Searching among films with (010) faces for a crystal with a target ionisation energy

This experiment searches 12 films with (010) faces for an ionisation energy of 6.55 eV, allowing 0.10 eV either way. Each candidate is calculated separately with PBEsol, using VASP 6.6.1. The table below summarises the band gap for each candidate, taken from earlier calculations.

| candidate | crystal structure | film | band gap (eV) |
|---|---|---|---|
| AgPS3(010) | C2/m | 13.5 Å | 1.39 |
| Sc2AlInN4(010) | Cm | 6.3 Å | 0.96 |
| Sc4AlInN6(010) | C2/m | 14.1 Å | 0.51 |
| PbF2(010) | Pnma | 5.8 Å | 4.40 |
| SiGeO4(010) | Pc | 14.1 Å | 2.92 |
| NbGaO4(010) | Cmmm | 13.4 Å | 1.89 |
| Na2ZnSnO4(010) | C2/m | 7.9 Å | 0.64 |
| Ga3InN4(010) | Cm | 4.9 Å | 0.87 |
| GaAuO3(010) | Cc | 6.3 Å | 1.52 |
| Ge5C3(010) | Cm | 5.0 Å | 0.63 |
| In3As2P(010) | Imm2 | 12.8 Å | 0.72 |
| SrSnO2(010) | P2_1/m | 4.4 Å | 2.11 |

The choice of candidates is guided by a trend seen in earlier results for films with (010) faces: where the band gap is larger, the ionisation energy is mostly higher as well.

Starting with Ga3InN4(010), the calculated ionisation energy is 5.49 eV. The value is too low. We move to a larger band gap and take GaAuO3(010) (1.52 eV), which gives 6.54 eV. This crystal is the one that was looked for, so the search ends here.